Search among crystals of space group Pa-3 for a target lattice parameter a

The aim is to find, among 10 crystals of space group Pa-3, one with a lattice parameter a of 6.0137 Å, within 0.0500 Å. Candidates are calculated one at a time with PBE+D3(BJ) in the unnamed plane-wave code.

Below, the known mean atomic mass is given for each candidate.

| candidate | mean atomic mass (u) |
|---|---|
| HfS2 | 81 |
| TaS2 | 82 |
| FeSe2 | 71 |
| ZrTe2 | 115 |
| PtSe2 | 118 |
| LaTe2 | 131 |
| VS2 | 38 |
| ZrS2 | 52 |
| HfSe2 | 112 |
| NbTe2 | 116 |

Earlier results for crystals of space group Pa-3 show that those with a higher mean atomic mass mostly have a larger lattice parameter a, and this guides the choice. The search begins with NbTe2, which gives 6.8020 Å. FeSe2 follows, as its mean atomic mass of 71 u is lower and the last result was too high. The result is 5.7137 Å. The last two results, joined by a straight line, suggest a mean atomic mass near 83 u. Next is TaS2 (82 u), the closest remaining, with 6.0211 Å. This is within the tolerance of the target, so this crystal is the one sought.